The question here is which of 10 crystals that contain oxygen has a formation energy of -3.636 eV/atom, within 0.050 eV/atom. We calculate the formation energy for one candidate at a time with r2SCAN in the unnamed plane-wave code.

We already have the mean atomic mass for each candidate, so we list it here:

| candidate | mean atomic mass (u) |
|---|---|
| Li2O2 (P6_3/mmc) | 11.5 |
| TiO2 (Pbcn) | 26.6 |
| V2O5 (Pmmn) | 26.0 |
| TiO2 (baddeleyite) | 26.6 |
| ZrO2 (cotunnite) | 41.1 |
| CaO (CsCl type) | 28.0 |
| HfO2 (cotunnite) | 70.2 |
| V2O5 (C2/m) | 26.0 |
| Nb2O5 (C2/c) | 38.0 |
| SrO (zinc blende) | 51.8 |

Earlier results for crystals that contain oxygen show that those with a higher mean atomic mass mostly have a lower formation energy. We use that to pick the next candidate.

We start with TiO2 (baddeleyite), which gives -3.291 eV/atom. The result is above the target, so we move to a higher mean atomic mass and try Nb2O5, at 38.0 u. It gives -2.889 eV/atom. For Nb2O5, the value went the wrong way despite the rule of thumb. Clearly the mean atomic mass does not tell the whole story, but we keep going. To bring the value down, we choose a crystal with a higher mean atomic mass, namely SrO (51.8 u). The result is -2.768 eV/atom. SrO does not follow the rule of thumb: its result moved away from the target. So the mean atomic mass is not everything, and we continue. To bring the value down, we choose a crystal with a higher mean atomic mass, namely HfO2 (70.2 u). The result is -3.686 eV/atom. This crystal meets the target of -3.636 eV/atom within the tolerance, and the search ends.